Here is how I looked for the biaxial strain in the (0001) plane that brings the density of Zr3SeS5 (R3) to 3.963 g/cm³, within 0.006 g/cm³. All runs used HSE06+D3 in VASP. Keep in mind that the calculations can only be done at -1, -0.5, 0, +0.5 and +1 %.

First I tried +1 % and got 3.929 g/cm³.

With the current value too low, and given that stretching a crystal usually lowers its density, the sensible next step was +0.5 %. It produced 3.960 g/cm³.

This lands close enough to the target of 3.963 g/cm³, and the search ended after two runs.